Crystals of two elements: finding a crystal by its mean nearest-neighbour distance

Which of these 12 crystals of two elements reaches a mean nearest-neighbour distance of 1.539 Å? A miss of up to 0.020 Å is allowed. We compute the mean nearest-neighbour distance of one candidate after another, using PBEsol in VASP.

The mean atomic mass of each candidate is known in advance. Here it is.

```
candidate   structure  mean atomic mass (u)
Fe3Ru            Imm2                  67.2
Fe3Ni5           Amm2                  57.6
LiZn             Pmma                  36.2
Al3Cu5           Cmmm                  49.8
Ta3Hg      Cu3Au type                 185.9
Ru2Si        P6_3/mmc                  76.7
MgC2           rutile                  16.1
TlCl             Cmcm                 119.9
Ca3Ag8          Im-3m                  89.4
MgSc2        P6_3/mmc                  38.1
AlPt        CsCl type                 111.0
Nb3Ag            P2/m                  96.6
```

We use a rule from earlier results for crystals of two elements. A higher mean atomic mass usually comes with a larger mean nearest-neighbour distance. This guides the choice.

Start with Ta3Hg. The calculated mean nearest-neighbour distance is 2.935 Å. A lower mean atomic mass should bring the value down. So we try LiZn, at 36.2 u. The result is 2.630 Å. That is too high. So we pick a crystal with a lower mean atomic mass: MgC2, whose mean atomic mass is 16.1 u. It gives 1.552 Å. That matches 1.539 Å. The search ends after three runs.